To find a surface energy of 1.97 J/m², within 0.02 J/m², among 10 films that contain sodium, we evaluate the candidates one at a time with PBE in the unnamed code.

For each candidate, earlier calculations already provide the mean nearest-neighbour distance. The following table summarises these values.

| candidate | crystal structure | film | mean nearest-neighbour distance (Å) |
|---|---|---|---|
| NaSnP(11-20) | P6_3mc | 7.9 Å | 2.666 |
| Na3ScCl6(010) | P2_1/c | 10.8 Å | 2.549 |
| NaCu4Sb2(11-20) | R-3m | 6.4 Å | 2.587 |
| K2NaAlAs2(010) | Ibam | 22.7 Å | 2.884 |
| Na2FeCoF6(110) | C2/m | 8.9 Å | 2.041 |
| Na2CoSnO4(010) | C2/m | 7.9 Å | 2.065 |
| NaLaSeO(11-20) | R3m | 4.0 Å | 2.340 |
| Na6ZnSn2(010) | C2/m | 5.5 Å | 2.881 |
| NaCuO2(010) | C2/m | 4.2 Å | 1.930 |
| NaBiS2(11-20) | R-3m | 8.1 Å | 2.637 |

Earlier results indicate that, within films that contain sodium, the surface energy is mostly lower where the mean nearest-neighbour distance is larger. This trend guides the selection.

First in line is NaSnP(11-20), with a calculated surface energy of 0.52 J/m².

To raise the result, the next candidate is NaCuO2(010), whose mean nearest-neighbour distance of 1.930 Å is smaller. It gives 1.97 J/m².

This meets the target of 1.97 J/m², so this crystal is the one sought.